The biaxial strain in the (001) plane that brings the minimum direct gap of Cs2AlGaS4 (C2) to 3.737 eV ± 0.008 eV is sought, using MS2 in GPAW 26.7.0. Calculations can be set up at -2.4, -1.2, 0, +1.2 and +2.4 % and at no other settings.

The first run, at +2.4 %, gives 3.697 eV. The opening run at the end of the available range fell short of the target. With one side excluded, 0 % is tried next. It gives 3.776 eV. A linear estimate from the last two runs puts the target at about +1.2 %. The run at +1.2 %, the closest setting, gives 3.736 eV. This is close enough to 3.737 eV. The search is complete.